# Finding the shear strain between [001] and [110] that gives MgO (rock salt) the wanted minimum direct gap

We want to find the shear strain between [001] and [110] at which MgO (rock salt) has a minimum direct gap of 6.13 eV, within 0.01 eV. The runs are done with HSE06 in VASP. Each crystal structure was first relaxed with PBEsol, and the calculations started from these geometries. Keep in mind that calculations are available only at 0, +2.25, +4.5 and +6.75 %, so the answer has to be one of these settings.

We start at 0 % and obtain 6.43 eV. Result of the first run, at an extreme setting: too high. Settings on one side are therefore excluded, and +2.25 % is run next. It gives 6.34 eV.

A straight line through the last two runs reaches the target at about +7.5 %. The nearest available setting is +6.75 %, which gives 6.13 eV. That is close enough to the target of 6.13 eV, and the search ends after three runs.